Choosing from crystals that contain iron by minimum direct gap

Among 14 crystals that contain iron, the aim is one with a minimum direct gap of 2.187 eV, within 0.080 eV. Candidates are calculated one after another with G0W0@PBE in VASP. The structures used here were relaxed beforehand with PBEsol.

The candidates and their known mean atomic masses are as follows.

```
candidate     structure  mean atomic mass (u)
FePI             Pmn2_1                  71.2
MgZnFeH6          F-43m                  16.8
Mg2FeH6           Fm-3m                  12.3
TaFeSb     half-Heusler                 119.5
BaSrFeH6          F-43m                  31.9
Ca2FeH6           Fm-3m                  15.8
Sr2FeH6           Fm-3m                  26.3
BaMgFeH6          F-43m                  24.8
Mg3FeS8             R-3                  32.1
VFeSb      half-Heusler                  76.2
CaMgFeH6          F-43m                  14.0
BaCaFeH6          F-43m                  26.6
FeAsCl           Pmn2_1                  55.4
FeTeSe           Pmn2_1                  87.5
```

Earlier results for crystals that contain iron show that those with a higher mean atomic mass mostly have a smaller minimum direct gap. I used this to choose the candidates.

For Ca2FeH6, the first candidate, the result is 2.686 eV. The result is above the target, so I took Mg3FeS8, with a higher mean atomic mass of 32.1 u. It gives 1.395 eV. The last two results give a linear estimate of about 22.1 u for the mean atomic mass. Among the remaining candidates, BaMgFeH6 is nearest at 24.8 u. It gives 2.160 eV. This crystal is the one being sought, so the search ends after three runs.